The aim is to find the biaxial strain in its plane that brings the mean nearest-neighbour distance of In2GeTe4 (single layer) to 2.8921 Å, within a tolerance of 0.0010 Å. The calculations are carried out with PBEsol in Quantum ESPRESSO. Only the settings -1.5, -0.75, 0, +0.75 and +1.5 % were available for the calculations.

A first calculation was made at 0 %. It gave 2.8863 Å. It is known that stretching a crystal usually moves its atoms apart. As the present value is too low, the search moved to +0.75 %, which gave 2.8924 Å. This result falls within the accepted tolerance around the target of 2.8921 Å. No further setting was tested.